Among 13 crystals of space group I-4m2, we seek a volume per atom of 13.2 Å³, allowing a deviation of 0.8 Å³. Calculations with WC in SIESTA 5.4.2 proceed one candidate at a time. For every candidate the mean atomic mass is already known. The table gives it.

| candidate | mean atomic mass (u) |
|---|---|
| GeBiSbSe4 | 103 |
| Al5AsP4 | 33 |
| CaMgHN | 20 |
| In3SbN2 | 82 |
| Ga2AgAsSe2 | 80 |
| MnFePd2 | 81 |
| HfTiGe2O8 | 42 |
| InAu2Pd | 154 |
| ZrHf2NbN4 | 75 |
| GaGeBiTe4 | 123 |
| HfTiSi2O8 | 34 |
| In3SbP2 | 88 |
| In3SbAs2 | 103 |

Among crystals of space group I-4m2, a higher mean atomic mass mostly goes with a larger volume per atom, as earlier results show. The search uses this relation to choose its candidates. We take In3SbN2 first and obtain a volume per atom of 21.2 Å³. The value lies above the target. We therefore choose HfTiGe2O8, with a lower mean atomic mass of 42 u, and obtain 11.1 Å³. The value lies below the target. We therefore choose ZrHf2NbN4, with a higher mean atomic mass of 75 u, and obtain 11.4 Å³. We are below the target and move to MnFePd2, whose mean atomic mass of 81 u is higher. This gives 13.6 Å³. Here the result agrees with the target of 13.2 Å³, which identifies this crystal as the one sought.